Among 11 crystals that contain tantalum, the aim is to find a crystal with an effective electron mass of 1.28 mₑ, within 0.03 mₑ. The calculations use LDA in the unnamed code and treat one candidate at a time. Values of the minimum direct gap for all candidates come from earlier calculations and are shown here.

| candidate | structure | minimum direct gap (eV) |
|---|---|---|
| Cs2RbTaS8 | I-42m | 1.0 |
| Ca2TaBiO6 | I4/m | 2.3 |
| KLiTaNbO6 | R3 | 2.8 |
| KNaTaNbO6 | R3 | 2.3 |
| TaPb2BiO6 | I4/m | 1.7 |
| Ta3SbO10 | Pmm2 | 2.1 |
| Li2TaNbO6 | C2 | 3.7 |
| LuTa2InO8 | P2 | 3.8 |
| NaTaNbCuO6 | R3 | 0.9 |
| CsLiTaNbO6 | R3m | 2.5 |
| Cs2RbTaSe8 | I-42m | 0.8 |

Earlier results for crystals that contain tantalum show that those with a larger minimum direct gap mostly have a larger effective electron mass. This guides the choice of the next candidate.

NaTaNbCuO6 is calculated first. Its effective electron mass is 0.83 mₑ. With the value too low, a candidate with a larger minimum direct gap follows. TaPb2BiO6, whose minimum direct gap is 1.7 eV, gives 0.38 mₑ. Against the rule of thumb, TaPb2BiO6 took the result further from the target. The minimum direct gap is therefore not all that matters, and the search proceeds. With the value too low, a candidate with a larger minimum direct gap follows. Li2TaNbO6, whose minimum direct gap is 3.7 eV, gives 1.36 mₑ. This is too high, so a crystal with a smaller minimum direct gap is next: KLiTaNbO6, whose minimum direct gap is 2.8 eV. It gives 1.27 mₑ. With this, the search has found the crystal it was looking for after four runs.